# Reaching a target volume per atom in Ni2Pd2Si3Ge (Pm) by varying the biaxial strain in the (010) plane

The task is to find the biaxial strain in the (010) plane that brings the volume per atom of Ni2Pd2Si3Ge (Pm) to 13.861 Å³, within 0.006 Å³. Each run is an r2SCAN calculation in VASP 6.6.1. Runs are available only at -0.75, 0, +0.75 and +1.5 %.

We begin at 0 %. The result is 13.775 Å³. So far the value is too low. We know that stretching a crystal usually gives it more volume. The search therefore moves to +1.5 %. The result is 13.857 Å³. This meets the target within the tolerance. The search took two runs.